Mean nearest-neighbour distance of PdTe2 (CdI2 type) as a function of pressure

r2SCAN calculations in GPAW locate the pressure that gives PdTe2 (CdI2 type) a mean nearest-neighbour distance of 2.700 Å, within 0.002 Å. We can run calculations only at 0, 2, 4 and 8 GPa.

Starting at 0 GPa, the result is 2.717 Å. The current result is too high, and pressure usually brings the atoms closer together. The search therefore tries 2 GPa next and obtains 2.705 Å. Progress is in the right direction but insufficient, so we push on to 8 GPa. This gives 2.671 Å. Since the results at 2 GPa and 8 GPa bracket the target, we try 4 GPa, which lies in between, and get 2.693 Å. No setting meets the tolerance. The target of 2.700 Å lies between the results for the neighbouring settings 2 GPa and 4 GPa, but neither result comes close enough. The nearer one is 2 GPa, with 2.705 Å, and a straight line between the two results reaches the target at about 2.8 GPa.

The runs described above appear below in chronological order.

| pressure (GPa) | mean nearest-neighbour distance (Å) |
|---|---|
| 0 | 2.717 |
| 2 | 2.705 |
| 8 | 2.671 |
| 4 | 2.693 |